# Screening crystals that contain hafnium for a wanted minimum direct gap

Goal: among 11 crystals that contain hafnium, find one with a minimum direct gap of 4.394 eV (tolerance 0.100 eV). Each candidate is calculated separately in GPAW 26.7.0 at the PBEsol level. From previous calculations, the mean nearest-neighbour distance of each candidate is listed below.

| candidate | structure | mean nearest-neighbour distance (Å) |
|---|---|---|
| HfTiSn2O6 | Fm-3m | 2.1344 |
| Hf3GeO8 | Immm | 1.9806 |
| HfSiO4 | Imm2 | 1.7093 |
| SrHfAl2O6 | I-42m | 1.9811 |
| Sr2HfO4 | I4/mmm | 2.1542 |
| ZrHf3O8 | C222 | 2.0606 |
| BaCaHf2O6 | I-42m | 2.1859 |
| NaSrHfNbO6 | F-43m | 2.1551 |
| ZrHf2GeO8 | I-42m | 1.9489 |
| Y2HfSiO7 | Cm | 1.8581 |
| HfAl2PbO6 | R32 | 1.9726 |

For crystals that contain hafnium, earlier results link a larger mean nearest-neighbour distance with a smaller minimum direct gap in most cases. Candidates are picked with this in mind.

For HfAl2PbO6, taken first, the minimum direct gap is 3.012 eV. To bring the value up, Y2HfSiO7 is chosen (mean nearest-neighbour distance 1.8581 Å, smaller). Result: 4.765 eV. Since the value is too high, a crystal with a larger mean nearest-neighbour distance is chosen next. This is ZrHf2GeO8, with 1.9489 Å, and it gives 4.327 eV. This crystal fits the target, and the search ends after three runs.